Using PBE+D3(BJ) in VASP 6.6.1, we look for the pressure at which AlAuTeSe (Pmm2) has a lattice parameter c of 5.265 Å, give or take 0.020 Å. Calculations are only available at the following settings: 0, 2, 4, 6 and 8 GPa.

The starting point is 0 GPa, with a result of 5.694 Å.

The value so far is too high. Since pressure usually shortens the lattice parameters, the next setting to try is 4 GPa, which gave 5.373 Å.

Drawing a straight line through the last two results puts the target at about 5.3 GPa. We run at 6 GPa, the closest setting available, and get 5.277 Å.

This is close enough to the target of 5.265 Å, and the search ends after three runs.